Which of the crystals of space group P3m1 has the wanted density

Using SevenNet-0 in SevenNet, we calculate the density of 10 crystals of space group P3m1 one by one until we find a density of 4.680 g/cm³ within 0.100 g/cm³. As a guide we use the mean atomic mass, known for all candidates and listed below.

```
candidate   mean atomic mass (u)
Si6GeC5                    25.10
HfSi3O8                    32.56
Cd6SeS5                    76.14
ScAl4GaN6                  25.55
Ga3AlAs4                   66.98
Si7Ge4SnC4                 40.87
MgCdO2                     42.18
Zr4Hf2P5C                  74.06
HgPb2Te2Se                158.19
YAlInN3                    45.45
```

Earlier results for crystals of space group P3m1 show that those with a higher mean atomic mass mostly have a higher density. We use this to decide which candidate to try next.

For Si6GeC5, the first crystal we calculate, the density is 3.517 g/cm³. With the value too low, the next choice is Ga3AlAs4, which has a higher mean atomic mass of 66.98 u and gives 4.683 g/cm³. This crystal matches the target of 4.680 g/cm³, and the search ends after two runs.